In this part we want to find the share of Ge replaced by Hf at which the density of SiGe2SnO8 (Imm2) reaches 6.92 g/cm³, within 0.09 g/cm³. To answer this we ran calculations with PBEsol in VASP 6.6.1. The calculations could be done at 0, 25, 50, 75 and 100 % only.

The run at 75 % comes out at 7.41 g/cm³.

The result is too high. With only one point the direction is unclear, so we checked 50 % as well: 6.97 g/cm³.

We stopped here, since this result is within the tolerance. In total the search took two runs.